### Finding the share of Ga replaced by Al at which Ga4C (R-3m) reaches a wanted formation energy

This search targets a formation energy of 0.2180 eV/atom (within 0.0060 eV/atom) for Ga4C (R-3m), varying the share of Ga replaced by Al. All runs use SevenNet-l3i5 in SevenNet 0.13.0. Runs can be performed at 0, 33.3, 41.7, 83.3 and 100 %, but not at any intermediate setting.

At 83.3 %, the first result is 0.2647 eV/atom. The value is above the target. A second run at 33.3 % is needed to find the direction, and gives 0.2035 eV/atom. Drawing a straight line through the latest two points puts the target near 45.1 %. At 41.7 %, the closest setting, the result is 0.2179 eV/atom. This is within the tolerance, so the search ends here after three runs.